This section searches 12 crystals that contain phosphorus for an estimated Vickers hardness of 3.6 GPa within 0.1 GPa. Each candidate is calculated in turn with PBEsol in VASP 6.6.1. The table below collects the bulk modulus of every candidate from earlier calculations.

| candidate | structure | bulk modulus (GPa) |
|---|---|---|
| GaIn3P4 | P-4m2 | 70.4 |
| B2PN | P3m1 | 221.4 |
| In6Sb3As2P | P3m1 | 49.5 |
| AlP | Pa-3 | 85.7 |
| Al4As3P | Pmm2 | 75.8 |
| Al4As3P | P3m1 | 75.7 |
| Al5As2P3 | I-4m2 | 80.9 |
| AlGa3P4 | P3m1 | 85.1 |
| Al2GaSbP2 | Imm2 | 72.7 |
| Al3InP4 | P-43m | 81.6 |
| AlGa2As2P | Cm | 75.2 |
| Ga3In3AsP5 | P3m1 | 71.3 |

Earlier results for crystals that contain phosphorus show that those with a higher bulk modulus mostly have a higher estimated Vickers hardness. This guides the choice of candidates.

1. Our first calculation, for GaIn3P4, gives an estimated Vickers hardness of 5.4 GPa.
2. Since the result is too high, the next candidate has a lower bulk modulus. We choose In6Sb3As2P (49.5 GPa) and obtain 3.6 GPa.

The result matches the target within the tolerance, which identifies this crystal as the one sought.